Which of 11 crystals that contain germanium has a minimum direct gap of 2.8 eV, within 0.2 eV? We calculate the minimum direct gap one candidate at a time with G0W0@HSE06 in VASP. We take the structures from an earlier relaxation with r2SCAN. Below, each candidate comes with its known mean atomic mass.

| candidate | structure | mean atomic mass (u) |
|---|---|---|
| Mg2GeSnO6 | R3 | 34 |
| SiGe | P-6m2 | 50 |
| Si3Ge | R3m | 39 |
| ZnGeO3 | R-3 | 37 |
| Mg2GeSnS6 | R3 | 43 |
| SiGe | Pmma | 50 |
| SiGe | zinc blende | 50 |
| In2CdGeP4 | I-42m | 67 |
| Zr2SiGeO8 | I-4m2 | 34 |
| ZnGa2GeN4 | I-42m | 42 |
| ZrHf2GeO8 | C2/m | 54 |

For crystals that contain germanium, earlier results link a higher mean atomic mass to a smaller minimum direct gap in most cases, and we pick candidates accordingly. We begin with Mg2GeSnO6 and obtain a minimum direct gap of 6.3 eV. The result is too high. Next comes SiGe (P-6m2), whose mean atomic mass is higher at 50 u, and it yields 1.4 eV. A straight line through the last two results puts the target at a mean atomic mass of about 45 u. Of the crystals left, Mg2GeSnS6 comes nearest, with 43 u. It gives 2.6 eV. This is the crystal we look for, and no further candidates are needed.